Matching a required effective electron mass within a set of crystals of space group P-4m2

Among 10 crystals of space group P-4m2, one is sought whose effective electron mass equals 0.127 mₑ within 0.010 mₑ. The candidates are calculated one after the other with r2SCAN+D3(BJ) in VASP.

Earlier calculations provide the band gap for every candidate, as shown below.

```
candidate   band gap (eV)
Al2SbP              0.893
MgZnCl4             4.835
AlInP2              1.888
Cd2SeO              0.472
CdCl2               3.442
Al3GaSb2P2          1.042
Al2SbAs             1.054
Zn2SeO              1.018
ZnHgSe2             0.389
Cd2TeS              0.951
```

Earlier results for crystals of space group P-4m2 show that those with a larger band gap mostly have a larger effective electron mass. This guides the choice of candidates. The first crystal calculated is Al3GaSb2P2, with a result of 0.399 mₑ. To lower the result, the search moves to a smaller band gap: ZnHgSe2, with 0.389 eV, gives 0.044 mₑ. A straight line through the last two results puts the target at a band gap of about 0.542 eV. Of the crystals left, Cd2SeO comes nearest, with 0.472 eV. It gives 0.073 mₑ. Since the value is too low, a candidate with a larger band gap is chosen, namely Zn2SeO (1.018 eV). The calculation gives 0.131 mₑ. As this agrees with the target value of 0.127 mₑ within the tolerance, this crystal is the one sought.